For Si (diamond), I determine with PBEsol calculations in Quantum ESPRESSO the biaxial strain in the (110) plane at which the density comes to 2.246 g/cm³ within 0.006 g/cm³. The settings available to me were 0, +1.2, +2.4 and +3.6 %, and I have no results in between.

The initial run at 0 % gives a value of 2.328 g/cm³.
At this point my result was too high. It is known that stretching a crystal usually lowers its density, so the next setting I chose was +1.2 %, and it yielded 2.286 g/cm³.
The last two runs, joined by a straight line, put the target at roughly +2.3 %. At +2.4 %, the nearest available setting, I find 2.245 g/cm³.
This is close enough to 2.246 g/cm³ to meet the tolerance, and I stopped there.

For completeness, I list every run in the sequence in which it was carried out.

```
strain (%)  density (g/cm³)
0                     2.328
1.2                   2.286
2.4                   2.245
```